Tuning the density of SiGeO4 (C2) by biaxial strain in the (001) plane

The biaxial strain in the (001) plane required for SiGeO4 (C2) to have a density of 2.61 g/cm³, within a tolerance of 0.01 g/cm³, is found through a series of PBE calculations in Quantum ESPRESSO 7.5. Runs can be carried out at 0, +1.5, +3 and +4.5 %, and at no other setting.

A first calculation at 0 % yields 2.82 g/cm³. The value obtained so far is too high. Since stretching a crystal usually lowers its density, the next run uses +1.5 %, which gives 2.75 g/cm³. Following a straight line through the two latest results leads to about +4.5 %. The nearest setting, +4.5 %, produces 2.61 g/cm³. This is within the tolerance, and the search ends after three runs.